In this example we search 8 crystals that contain bismuth for a minimum direct gap of 0.949 eV, allowing 0.060 eV, and we calculate the minimum direct gap of one candidate at a time with PBE+D3 in PySCF. The crystal structures used here had been relaxed beforehand with PBE+D3(BJ). For each candidate the mean atomic mass is already known, as the following table shows.

```
candidate    structure  mean atomic mass (u)
BiSb3Te4Se2         Pm                   124
Bi2Te3            R-3m                   160
AuBiAsBr           R3m                   140
BiBr3            P-31m                   112
BiSI              Pnma                   123
Bi3SbS6            R3m                    94
Bi2Se3            Pnma                   131
Bi3SbTe5Se          Pm                   147
```

Among crystals that contain bismuth, a higher mean atomic mass has mostly gone together with a smaller minimum direct gap in earlier results. We use this trend to decide which candidate to try next. The first candidate is Bi3SbTe5Se, and the calculation gives a minimum direct gap of 0.199 eV. Since the value is too low, the search turns to a lower mean atomic mass, choosing Bi2Se3 (131 u). It gives 0.920 eV. The result lies close enough to the target of 0.949 eV, and this crystal is therefore the one sought.